Worked exercise: screening crystals of space group I-4 for a given band gap

The exercise asked which of 13 crystals of space group I-4 had a band gap of 1.10 eV, within 0.10 eV. The band gap was calculated with rSCAN in GPAW, one candidate at a time. All crystal structures had been relaxed beforehand with PBEsol.

Before any runs were made, the mean atomic mass of every candidate was available, and the table listed it.

<table>
<tr><th>candidate</th><th>mean atomic mass (u)</th></tr>
<tr><td>GaInCu2Te4</td><td>102.8</td></tr>
<tr><td>GaInCu2Se4</td><td>78.4</td></tr>
<tr><td>LaScAlInO6</td><td>42.2</td></tr>
<tr><td>LaScAlBiO6</td><td>51.6</td></tr>
<tr><td>Ga4As2PN</td><td>59.2</td></tr>
<tr><td>AlGaCu2Se4</td><td>67.5</td></tr>
<tr><td>AlGaCu2Te4</td><td>91.8</td></tr>
<tr><td>In2HgTe4</td><td>134.4</td></tr>
<tr><td>BaSrHfTiO6</td><td>54.7</td></tr>
<tr><td>GaInCu2S4</td><td>55.0</td></tr>
<tr><td>Ga2HgS4</td><td>66.9</td></tr>
<tr><td>ScHf2TaO8</td><td>59.2</td></tr>
<tr><td>LaYScAlO6</td><td>39.6</td></tr>
</table>

Among crystals of space group I-4, earlier results showed that the band gap was mostly smaller where the mean atomic mass was higher. The search followed this trend.

The first candidate was GaInCu2Se4, whose band gap came out as 0.34 eV. The last value fell short of the target, so ScHf2TaO8, with its lower mean atomic mass of 59.2 u, was calculated next, giving 4.18 eV. The linear estimate from the last two runs was a mean atomic mass of about 74.6 u. Among the crystals left, AlGaCu2Se4, at 67.5 u, was nearest, and its calculation gave 0.98 eV. From the last two results, a linear estimate gave a mean atomic mass of about 67.2 u. Of those not yet calculated, Ga2HgS4 was nearest at 66.9 u. It gave 2.18 eV. After four runs, the search was stopped. The results gathered and the guiding rule placed the mean atomic mass of the wanted crystal between 66.9 u and 67.5 u, but no remaining candidate had a value there. Of the crystals computed, AlGaCu2Se4 came closest, with 0.98 eV.